Setting the transverse strain of MnFe2Ni6Pd3 (Pm) by variation of strain along [001] under uniaxial stress

Target: transverse strain of MnFe2Ni6Pd3 (Pm) equal to -0.5 %, within 0.1 %. The strain along [001] under uniaxial stress needed is found from PBEsol calculations in the unnamed code. Calculations can be carried out at -1.5, -0.75, +0.75 and +1.5 % and at no other settings.

Starting at +0.75 %, a value of -0.2 % is found.

Because a crystal that is stretched in one direction usually shrinks across it, and the value obtained so far is too high, the search was moved to +1.5 %. This run gave -0.5 %.

This is within the tolerance, and the search ends.